Strain normal to the plane of Si2SnO6 (C2) as a function of biaxial strain in the (100) plane

The biaxial strain in the (100) plane is sought at which the strain normal to the plane of Si2SnO6 (C2) comes to 1.92 %, to within 0.20 %. Runs use PBEsol with GPAW 26.7.0. The entries for this crystal cover -2.4, -1.2, +1.2 and +2.4 % and no other settings.

Starting at +2.4 %, the run gives -1.84 %. The last result is too low. As a crystal that is stretched in a plane usually gets thinner across it, the next candidate is -1.2 %, whose run gives 0.96 %.

By linear estimate from the last two runs, the target lies near -2.4 %. The run at -2.4 %, the closest setting available, gives 1.93 %. This value is close enough to 1.92 %, so no further runs are needed. Total: three runs.